**Search over thickness of a film with (001) faces for a chosen electron affinity in MgSiO3 (C2/m)**

Runs with PBEsol in VASP are used to find the thickness of a film with (001) faces at which MgSiO3 (C2/m) has an electron affinity of 3.60 eV, to within 0.02 eV. Calculations are available only at the following settings: 5.5, 11, 16.5 and 22.1 Å.

The search begins at 16.5 Å, which gives 3.31 eV.

Too low so far. To find out which way to move, a second run is made at 5.5 Å, and it yields 3.59 eV.

The result agrees with the target of 3.60 eV within the tolerance, so the search stops here.